**The minimum direct gap of crystals that contain caesium: locating a crystal with a wanted value**

Among 14 crystals that contain caesium, the one with a minimum direct gap of 5.40 eV is to be found, to within 0.20 eV. The candidates are calculated one at a time in SIESTA with PBEsol.

Earlier calculations have provided the formation energy of all candidates. They are collected in the following table.

| candidate | structure | formation energy (eV/atom) |
|---|---|---|
| Cs2PtS2 | Immm | -1.14 |
| CsRbLi4Br6 | C2/m | -1.88 |
| CsRbGe2I6 | P4/mmm | -1.15 |
| CsCd4As3 | P4/mmm | -0.26 |
| CsHSO4 | P2_1/c | -1.64 |
| CsRbSr2I6 | P4/mmm | -1.95 |
| CsCuICl | P4/mmm | -0.64 |
| CsKSn2Br6 | P4/mmm | -1.43 |
| Cs3NbO8 | I-42m | -1.63 |
| Cs2LiGaCl6 | P4/mmm | -1.76 |
| CsLi2Cl3 | Cmcm | -2.05 |
| CsRbSn2Cl6 | P4/mmm | -1.62 |
| Cs2SiF6 | Fm-3m | -3.31 |
| Cs2CuAsCl6 | Fm-3m | -1.37 |

For crystals that contain caesium, the formation energy and the minimum direct gap have mostly moved in opposite directions in earlier results: a higher formation energy went with a smaller minimum direct gap. The next candidate is chosen on this basis. To begin with, the minimum direct gap of CsCuICl is calculated. It is 0.70 eV. A lower formation energy should bring the value up, so CsLi2Cl3 is chosen, with -2.05 eV/atom. Its result is 5.53 eV. With this crystal the target is reached, so no further candidates need to be calculated.